This search looks for the strain along [010] under uniaxial stress that brings the mean nearest-neighbour distance of Mg2Cu (Fddd) to 2.650 Å (tolerance 0.002 Å). Calculations use r2SCAN in VASP 6.6.1. The available settings are limited to -2, -1, 0, +1 and +2 %, and the answer must be sought among these.

We started at +1 % and got 2.670 Å. With the value too high and knowing that stretching a crystal usually moves its atoms apart, we step over to -1 %. That run gives 2.650 Å. This falls within the tolerance of the target, and the search ends after two runs.